Adjusting the volume per atom of TaAlN2O (C2/m) by varying the biaxial strain in the (001) plane

A search was made for the biaxial strain in the (001) plane at which the volume per atom of TaAlN2O (C2/m) equals 12.213 Å³ to within 0.020 Å³, using PBEsol as implemented in VASP 6.6.1. Calculations are available only at 0, +0.8, +1.6 and +2.4 %, so the search is confined to these settings.

The search begins at 0 %, where the value is 11.767 Å³.

Because stretching a crystal usually gives it more volume, a result that is too low points to the side of the range where +1.6 % lies, and the run at that setting gave 12.061 Å³.

According to a linear estimate from the last two runs, the target lies near +2.43 %. At +2.4 %, the nearest setting available, the calculation yields 12.207 Å³.

That result falls within the tolerance, which brought the search to an end.